# Identifying a crystal with a prescribed effective electron mass among crystals that contain gallium

This section searches 12 crystals that contain gallium for one whose effective electron mass equals 0.328 mₑ, allowing a deviation of 0.010 mₑ. Each candidate is calculated separately in CP2K 2026.2 with PBE. The crystal structures used in these calculations had previously been relaxed with PBEsol. Earlier calculations provide the minimum direct gap for every candidate. These values are collected below.

| candidate | minimum direct gap (eV) |
|---|---|
| AlGa4N5 (R3m) | 2.037 |
| AlGaInP3 (P3m1) | 1.129 |
| Sc2GaIn3N6 (Cm) | 1.422 |
| BaGa2O4 (Cc) | 3.079 |
| SrGa2O4 (Cc) | 2.977 |
| AlGaInSb3 (Cm) | 0.347 |
| ScAlGaInO6 (R3) | 3.453 |
| AlGaCu2O4 (Pnnm) | 1.320 |
| YGaO3 (R32) | 3.412 |
| AlGaInAs3 (Cm) | 0.554 |
| AlGa5As2P4 (Cm) | 1.345 |
| AlGaBN3 (P3m1) | 3.310 |

Earlier results for crystals that contain gallium show that those with a larger minimum direct gap mostly also have a larger effective electron mass. This tendency guides the choice of candidates here.

The first candidate is SrGa2O4, with an effective electron mass of 0.357 mₑ.

This value is too high, so a crystal with a smaller minimum direct gap is considered next: Sc2GaIn3N6, whose minimum direct gap is 1.422 eV. It gives 0.179 mₑ.

Since the result falls short of the target, the next candidate is chosen with a larger minimum direct gap. This is AlGa4N5, with a minimum direct gap of 2.037 eV, and its calculation yields 0.187 mₑ.

Judging from the results and the rule that guided the search, the wanted crystal should have a minimum direct gap between 2.037 eV and 2.977 eV. Since no untried candidate falls in this range, the search stops at this point. In all, three runs were made. The closest was SrGa2O4, at 0.357 mₑ, compared with a target of 0.328 mₑ.